Which of 8 films with (11-20) faces has an electron affinity of 2.72 eV, within 0.07 eV? We calculate the electron affinity one candidate at a time with r2SCAN in VASP. Before the calculations, the structures were relaxed using PBE.

Earlier calculations give the band gap of each candidate, listed below.

| candidate | crystal structure | film | band gap (eV) |
|---|---|---|---|
| Ga2AsN(11-20) | P3m1 | 7.3 Å | 0.8 |
| MgPbTeSe(11-20) | R3m | 4.3 Å | 2.3 |
| Al5As2P3(11-20) | R3m | 7.9 Å | 1.6 |
| Ga5As3P2(11-20) | R3m | 6.0 Å | 0.6 |
| Be3Se2S(11-20) | – | 11 Å, S at the surface | 3.6 |
| LiAlO2(11-20) | R-3m | 5.7 Å | 4.2 |
| Ca2Zn2SeS3(11-20) | P3m1 | 6.3 Å | 2.9 |
| BeSe(11-20) | – | 11 Å, Se at the surface | 3.6 |

In earlier results for films with (11-20) faces, candidates with a larger band gap were mostly those with a smaller electron affinity. This informs which one we try next.

Starting with LiAlO2(11-20), we obtain an electron affinity of 2.11 eV. The value is too low, and BeSe(11-20), having a smaller band gap of 3.6 eV, is therefore examined. It gives 2.75 eV. This crystal is the one we were looking for, and the search ends here after two runs.